Target: a change in volume per atom of -7.7 % for InSbS4 (Cmmm), within 0.3 %. Variable: pressure. Method: PBEsol in the unnamed code. Runs are available only at 2, 4, 6 and 8 GPa.

Starting at 2 GPa, the calculation gives -3.0 %.

Run one sat at the edge of the available settings and came out too high. With one side left to search, 6 GPa is next. Result: -7.6 %. The target is -7.7 %, and this result is within tolerance. The search ends after two runs.